We have 13 crystals of space group P4/mmm and want the one with a formation energy of -1.5878 eV/atom, allowing 0.0900 eV/atom. The formation energy is calculated with MACE-MPA-0 in MACE for one candidate at a time.

We start from the mean nearest-neighbour distance of each candidate, which earlier calculations provide. The values are collected below.

```
candidate,mean nearest-neighbour distance (Å)
RbLaSn2O6,2.22
FeCuPt2,2.67
Ta3W,2.83
Hf2VRu,2.83
CsNaAu2,3.18
TiNbPb2O6,2.16
Ni3PdSi8,2.37
La2CdGeO6,2.12
LiInPt2,2.80
BaPdO2,2.27
YCd4SbO4,2.37
BaSr2Sn3O9,2.23
HfAl2PbO6,2.00
```

Among crystals of space group P4/mmm, earlier results show the formation energy mostly rising with the mean nearest-neighbour distance: a larger mean nearest-neighbour distance usually means a higher formation energy. This guides the search.

The first candidate is BaSr2Sn3O9, and its formation energy comes out as -2.3362 eV/atom. The result is below the target. We therefore pick a crystal with a larger mean nearest-neighbour distance, Ni3PdSi8 (2.37 Å), and get -0.3035 eV/atom. A straight line through the last two results puts the target at a mean nearest-neighbour distance of about 2.28 Å. Of the remaining candidates, BaPdO2 (2.27 Å) comes nearest, and it gives -1.6360 eV/atom. This is within the tolerance, so this crystal is the one we were looking for.